Screening elemental crystals by Young's modulus

Among 12 elemental crystals, we seek one whose Young's modulus is 58.9 GPa within 10.0 GPa, calculating candidates one by one with r2SCAN+rVV10 in VASP.

From earlier work, the mean nearest-neighbour distance is available for each of the candidates, and is collected in the following table.

| candidate | mean nearest-neighbour distance (Å) |
|---|---|
| Te (Pmma) | 3.0839 |
| Ti (fcc) | 2.8987 |
| As (Pm-3m) | 2.7018 |
| Sn (Pm-3m) | 3.0426 |
| Co (fcc) | 2.4743 |
| Mo (bcc) | 2.7269 |
| Ni (hcp) | 2.4383 |
| Sn (diamond) | 2.8302 |
| Rh (fcc) | 2.6833 |
| As (R-3m) | 2.5206 |
| Ni (fcc) | 2.4537 |
| Ir (fcc) | 2.7195 |

Which candidate to try is decided with reference to elemental crystals, for which earlier work shows that a larger mean nearest-neighbour distance is mostly accompanied by a lower Young's modulus.

For Ti, the first crystal calculated, the Young's modulus is 106.2 GPa. The value lies above the target, and Sn (Pm-3m), whose mean nearest-neighbour distance of 3.0426 Å is larger, is tried next. The result is 50.6 GPa. This is the crystal that was looked for, and no further candidates need be examined.